Which of 8 crystals of space group P4/m has an elastic constant C13 of 121.20 GPa, within 4.00 GPa? The elastic constant C13 is calculated for one candidate at a time, with SevenNet-0 in SevenNet 0.13.0.

Values of the formation energy from earlier calculations are available for all candidates and are listed below.

```
candidate   formation energy (eV/atom)
La4InSi4Sn                       -0.73
HfSnPb2O6                        -2.02
Sr2HfTiO6                        -3.29
MnFeMo4B4                        -0.51
Al5Co4Ni                         -0.65
La4InGe4Sn                       -0.83
Al5Ni4Cu                         -0.59
Sr2HfSnO6                        -2.85
```

In earlier results for crystals of space group P4/m, the formation energy and the elastic constant C13 mostly rise together: a higher formation energy goes with a higher elastic constant C13. This is used to select the next candidate.

The calculation for Al5Co4Ni, the first candidate, yields 155.22 GPa.

This is too high, so a crystal with a lower formation energy is chosen next: La4InGe4Sn, with a formation energy of -0.83 eV/atom. It gives 49.54 GPa.

This is too low, so a crystal with a higher formation energy is chosen next: La4InSi4Sn, with a formation energy of -0.73 eV/atom. It gives 54.31 GPa.

After three runs, the search ends without a match. The results so far, together with the rule that guided the search, place the wanted crystal at a formation energy between -0.73 eV/atom and -0.65 eV/atom, yet none of the remaining candidates falls within that interval. The closest result was obtained for Al5Co4Ni, at 155.22 GPa.